### Finding the biaxial strain in the (0001) plane that gives AlGaInSb3 (P3m1) a target mean nearest-neighbour distance

The task is to find the biaxial strain in the (0001) plane at which AlGaInSb3 (P3m1) has a mean nearest-neighbour distance of 2.709 Å, within 0.001 Å. Calculations with PBEsol in CP2K provide the answer. For this task, you pick your runs from 0, +0.5, +1 and +1.5 % and from nothing else.

The search begins at 0 %, which gives 2.704 Å. So far the result is too low. We know that stretching a crystal usually moves its atoms apart. This tells us which side to search, and the next run uses +0.5 %, which gives 2.709 Å. This lies within the tolerance, so the search stops.